## Which biaxial strain in the (010) plane gives SnBr2F2 (Cmmm) the required band gap

We search for the biaxial strain in the (010) plane that brings the band gap of SnBr2F2 (Cmmm) to 3.101 eV within 0.006 eV, using GLLB-SC in GPAW. The structures are relaxed with r2SCAN+D3(BJ) first and then used as they are. The available runs cover -2.4, -1.2, 0, +1.2 and +2.4 % and no settings in between.

A first calculation at 0 % returns 3.156 eV.

With the value too high and only one run done, we test -2.4 % to find the direction. It returns 3.097 eV.

The result lies within the tolerance, which ends the search after two runs.

Interpolation places exactly 3.101 eV at about -2.24 %.